## A target ionisation energy among films that contain lead

The search covers 11 films that contain lead. The goal is an ionisation energy within 0.030 eV of 4.730 eV, computed with PBE in CP2K for one candidate after another. The calculations start from structures that had already been relaxed with PBEsol.

Earlier calculations give the band gap of each candidate:

| candidate | crystal structure | film | band gap (eV) |
|---|---|---|---|
| Cd2PbS3(100) | Imm2 | 8.4 Å | 1.78 |
| MoPbO4(001) | I4_1/a | 9.0 Å | 2.44 |
| Pb3TeSeS(11-20) | P3m1 | 8.7 Å | 1.08 |
| Si2PbC3(11-20) | P3m1 | 6.6 Å | 0.39 |
| ZnPbPF(100) | P4/nmm | 7.9 Å | 1.23 |
| MgPbSeS(11-20) | R3m | 6.0 Å | 0.85 |
| Pb2Bi2Te5(010) | Cm | 6.3 Å | 0.98 |
| BaSnPbO4(001) | – | 13 Å, Pb at the surface | 2.31 |
| Pb5Se3S2(100) | I4/mmm | 4.3 Å | 1.53 |
| GePb2C(11-20) | R3m | 4.0 Å | 0.48 |
| PbHCl(11-20) | P6_3/mmc | 3.9 Å | 1.24 |

In earlier results on films that contain lead, the ionisation energy was mostly higher for those with a larger band gap. This trend guides the choice.

1. We begin with Pb2Bi2Te5(010). Its ionisation energy comes out as 4.189 eV.
2. The result lies below the target. A crystal with a larger band gap comes next, Pb5Se3S2(100) (1.53 eV), and gives 4.720 eV.

This is the crystal the search was looking for. It took two runs.